### Dependence of the mean nearest-neighbour distance of HfN (zinc blende) on biaxial strain in the (110) plane

A target mean nearest-neighbour distance of 2.1266 Å, with a tolerance of 0.0008 Å, is set for HfN (zinc blende). The required biaxial strain in the (110) plane is located by calculations with PET-MAD-S 1.6 in UPET. The available settings are limited to -1, 0, +1 and +2 %.

A first run is made at 0 % and gives 2.1197 Å. The value obtained so far is too low. Since stretching a crystal usually moves its atoms apart, +2 % was run next, and 2.1283 Å was obtained. The target lies between the results at 0 % and +2 %, so +1 % is run next. It gives 2.1241 Å. No setting gives a result within the tolerance. The target of 2.1266 Å lies between the results for the neighbouring settings +1 % and +2 %, but neither is close enough. The closest is +2 %, with 2.1283 Å. A straight line between the two results reaches 2.1266 Å at about +1.6 %.